To find the pressure that gives SiGeO4 (Cmmm) a mean nearest-neighbour distance of 1.7999 Å within 0.0010 Å, I ran PBEsol calculations in VASP 6.6.1. The setup allows runs at 0, 1.5, 3 and 6 GPa and at no other settings.

Run one, at 6 GPa: 1.7956 Å. The value so far is too low. Since pressure usually brings the atoms closer together, the next run was 1.5 GPa, which gave 1.8057 Å. Drawing a straight line through the last two results puts the target near 4.1 GPa. I ran the nearest setting, 3 GPa, and got 1.8023 Å. The search ends without a setting inside the tolerance. 3 GPa and 6 GPa are neighbours, and 1.7999 Å falls between their results, yet both miss it. 3 GPa comes closest with 1.8023 Å. Interpolating linearly between the two gives about 4.1 GPa for 1.7999 Å.